## Determination of the pressure at which W3MoSi8 (C2/m) attains a specified density

At what pressure does the density of W3MoSi8 (C2/m) reach 9.01 g/cm³, within 0.02 g/cm³? Calculations with PBE in CP2K are used to answer this. The settings open to calculation are restricted to 0, 2, 4 and 8 GPa.

A first run at 0 GPa gives 8.85 g/cm³. The value so far is too low. Since pressure raises the density, the next setting is 2 GPa, which gives 8.93 g/cm³. Linear estimation from the last two runs suggests 4.0 GPa. Taking the nearest available setting, 4 GPa, one obtains 9.01 g/cm³. That result lies within the tolerance, and the search is complete.